## Search for the strain along a shortest lattice vector under uniaxial stress that yields a target ionisation energy in PtSnS4 (single layer)

This search addresses the strain along a shortest lattice vector under uniaxial stress at which PtSnS4 (single layer) attains an ionisation energy of 6.89 eV (tolerance 0.01 eV), using VASP 6.6.1 at the HSE06 level. The crystal structures had been relaxed beforehand with r2SCAN. No settings other than 0, +1, +2 and +3 % were available for the calculations.

The first run, at +3 %, gives 6.93 eV. The value from the first run at an extreme setting was found to be too high, which left settings on one side only. +2 % was taken next and gave 6.89 eV. With this value, the target of 6.89 eV is reached within the tolerance after two runs, and the search was stopped.